The question is at which strain along [001] under uniaxial stress the minimum direct gap of Ca3SbN (Pm-3m) reaches 0.25 eV, within 0.01 eV, and PBEsol calculations in VASP 6.6.1 are used to find it. Only 0, +1.2, +2.4 and +3.6 % are available as settings for the runs.

Starting at 0 %, the calculation yields 0.31 eV. The first run used the setting at the very end of the range, and its result was too high, so the search continued with the settings on the only side left, beginning with +1.2 %. It gave 0.29 eV. A linear estimate from the last two results points to roughly +3.6 %. Running at +3.6 %, the nearest setting to that, gives 0.22 eV. Drawing a straight line through the two most recent points puts the target near +2.6 %, so the next run is at +2.4 %, the closest setting available, and it yields 0.25 eV. This is close enough to 0.25 eV: +2.4 % gives 0.25 eV, found in four runs.